Search among crystals that contain scandium for a wanted volume per atom

Aim: among 13 crystals that contain scandium, find one with a volume per atom of 10.102 Å³, within 0.300 Å³. Candidates are calculated one by one with PBEsol in VASP 6.6.1. Candidates with their known mean atomic mass:

```
candidate              structure  mean atomic mass (u)
SrCaScTcO6                 F-43m                  36.6
Sc2GaInN4                   P2/m                  41.3
MgSc2GeO6                 P2_1/c                  28.3
ScNbSi4                   I4/mmm                  41.7
Sc5InN6                     P2/m                  35.3
ScSi2                       Cmcm                  33.7
ScGa2In3N6                    C2                  51.1
Sc3GeSn                    Pm-3m                  65.2
Sc2CuS4                   I4/mmm                  40.2
ScAlO3          cubic perovskite                  24.0
Sc4Al3GaIn2N10                Cm                  35.0
LuScGa2O6                  P-3m1                  45.5
ScCu2PS2                  I4/mmm                  44.5
```

For crystals that contain scandium, mean atomic mass and volume per atom have mostly risen together in earlier results: a higher mean atomic mass, a larger volume per atom. Candidates are picked accordingly. First run on Sc5InN6: 11.428 Å³. A lower mean atomic mass should lower the result. Candidate ScSi2 (33.7 u) gives 16.227 Å³. The result for ScSi2 moved away from the target, against the rule of thumb. The mean atomic mass is not all that counts. Since the value is above the target, ScAlO3 follows, with its lower mean atomic mass of 24.0 u. It gives 9.421 Å³. A straight line through the last two results puts the target at a mean atomic mass of about 25.0 u. Nearest among those left: MgSc2GeO6 (28.3 u), giving 9.973 Å³. That matches the target within tolerance. The search ends with this crystal.